Looking among 12 crystals of space group I4_1/amd for a band gap of 1.4 eV within 0.1 eV. Band gap is calculated for one candidate at a time, with PBE in FLEUR. Geometries come from an earlier relaxation with PBEsol.

Mean atomic mass, already known, for each candidate:

```
candidate,mean atomic mass (u)
CaZnO2,34.4
Sb2Se,107.5
Ge,72.6
ZnCr2O4,33.3
TiO2,26.6
HfO2,70.2
AuCl,116.2
SnO2,50.2
HfTiO4,48.4
SiSn2,88.5
LiAg,57.4
Sn,118.7
```

The choice is guided by earlier results for crystals of space group I4_1/amd: where the mean atomic mass is higher, the band gap is mostly smaller. Start with LiAg. Its band gap is 0.0 eV. The value lies below the target, and a candidate with a lower mean atomic mass is taken: ZnCr2O4 (33.3 u), which gives 1.4 eV. This crystal lies within tolerance of the target, and the search is complete.